# Which of the crystals that contain hafnium has the wanted band gap

The task is to find, among 11 crystals that contain hafnium, one with a band gap of 1.062 eV ± 0.200 eV. Candidates are calculated one by one with r2SCAN in VASP 6.6.1. All calculations start from structures relaxed with PBE.

For all candidates the mean atomic mass is known in advance.

```
candidate  structure  mean atomic mass (u)
Zr3Hf2O10       R-3m                  52.7
Hf2GeO6         C222                  58.4
ZrHf3CN3        I4mm                  85.1
HfCr2N3       I4/mmm                  54.1
Zr3HfO8         Pmm2                  48.3
Hf3GeO8           C2                  61.3
HfGeO4        I4_1md                  52.5
HfWO4         Pmn2_1                  71.1
HfSn2N4           Pm                  67.4
ZrHf4C5         R-3m                  86.5
BaHfAl2O6     P4/mmm                  46.6
```

Among crystals that contain hafnium, those with a higher mean atomic mass mostly have a smaller band gap. Earlier results show this. The search uses it.

The first candidate is Zr3HfO8. Its band gap comes out at 4.672 eV. The result lies above the target. Next is HfWO4, with a higher mean atomic mass of 71.1 u. It gives 0.000 eV. Joining the last two results with a straight line gives a target mean atomic mass of about 65.9 u. Next is HfSn2N4, the closest left at 67.4 u. It gives 0.977 eV. This crystal matches the target. The search ends after three runs.